Which of 8 gallium vacancies has a defect formation energy of 3.5 eV, within 0.2 eV? We calculate the defect formation energy for one candidate at a time with r2SCAN+rVV10 in the unnamed code.

The maximum shift of a host atom of every candidate is known from earlier calculations. The table lists them.

| candidate | crystal structure | defect | max. shift of a host atom (Å) |
|---|---|---|---|
| Al3Ga5N8 | P3m1 | Ga vacancy (site 5 of 5), cell of 47 atoms | 0.182 |
| Sc3Ga2InN6 | Cm | Ga vacancy (site 2 of 2), cell of 23 atoms | 0.187 |
| Mn2Ga2S5 | P-3m1 | Ga vacancy, cell of 35 atoms | 0.239 |
| Ga8Se5S3 | P3m1 | Ga vacancy (site 1 of 8), cell of 47 atoms | 0.536 |
| GaInS3 | R3c | Ga vacancy, cell of 39 atoms | 0.237 |
| Lu3GaO6 | R-3 | Ga vacancy (site 2 of 2), cell of 39 atoms | 0.169 |
| GaIn3Se4 | P3m1 | Ga vacancy, cell of 31 atoms | 1.146 |
| Al4Ga4Sb5As3 | Cm | Ga vacancy (site 2 of 4), cell of 31 atoms | 0.573 |

Earlier results on gallium vacancies show maximum shift of a host atom and defect formation energy moving in opposite directions in most cases. So a larger maximum shift of a host atom points to a lower defect formation energy.

The Ga vacancy in GaIn3Se4 is tried first. Its defect formation energy is 2.4 eV. Since the value is too low, the next candidate has a smaller maximum shift of a host atom. That is the Ga vacancy in Al4Ga4Sb5As3, with 0.573 Å. Its result is 2.7 eV. The value is too low. Next comes the Ga vacancy in Ga8Se5S3, whose maximum shift of a host atom is smaller, at 0.536 Å. It gives 3.6 eV. This crystal fits. No further candidate is needed.